Determination of the pressure that yields a target density in In4SbAsP2 (P-4m2)

For In4SbAsP2 (P-4m2), the pressure is sought at which the density comes to 5.640 g/cm³, with a tolerance of 0.030 g/cm³. The runs are MACE-MPA-0 calculations performed in MACE. The available runs are restricted to 0, 2, 4, 6 and 8 GPa, and no intermediate settings can be computed.

The initial run is made at 0 GPa and yields 5.041 g/cm³.

The current value is too low. It is known that pressure raises the density. The search therefore moves to 2 GPa, which yields 5.215 g/cm³.

A linear estimate from the last two runs gives about 6.9 GPa. Since 6 GPa is the nearest available setting, it is used next, yielding 5.514 g/cm³.

A straight line through the last two runs reaches the target at about 7.7 GPa. The nearest available setting, 8 GPa, gives 5.646 g/cm³.

With this result inside the tolerance, the search ends.

The following table collects all runs described above, in chronological order.

| pressure (GPa) | density (g/cm³) |
|---|---|
| 0 | 5.041 |
| 2 | 5.215 |
| 6 | 5.514 |
| 8 | 5.646 |